The aim is to find, among 12 crystals that contain magnesium, a crystal whose formation energy is -2.5978 eV/atom to within 0.0800 eV/atom. Each candidate is calculated in turn with PBEsol using VASP 6.6.1. The table below gives the mean atomic mass of each candidate, which is already available.

| candidate | mean atomic mass (u) |
|---|---|
| MgAg2SnS4 (I-4) | 60.87 |
| Mg4Te3S (Pm-3m) | 64.01 |
| Mg2Cd2SiGeO8 (Imm2) | 35.87 |
| MgAg2GeTe4 (Ama2) | 102.88 |
| MgZnHgTe3 (Cm) | 112.18 |
| BaMg4 (I4/mmm) | 46.91 |
| Mg2CdCuO4 (Pm) | 36.07 |
| MgZnO2 (P-6m2) | 30.42 |
| Mg4SnSe3S2 (R-3m) | 51.70 |
| MgVO3 (cubic perovskite) | 24.65 |
| Mg3Be2O5 (Imm2) | 17.09 |
| MgSnO2 (P2_1/m) | 43.75 |

Since earlier results for crystals that contain magnesium show that a higher mean atomic mass mostly comes with a higher formation energy, that relation is used to decide which candidate to try.

For the first candidate, Mg4SnSe3S2, the calculated formation energy is -1.1400 eV/atom. As the result lies above the target, the search continues with MgVO3, where the mean atomic mass is lower at 24.65 u, and obtains -2.2840 eV/atom. The last two results, joined by a straight line, suggest a mean atomic mass of about 17.23 u. That makes Mg3Be2O5 the next choice, with 17.09 u, and it returns -2.6467 eV/atom. This is the one we were after, which ends the search after three runs.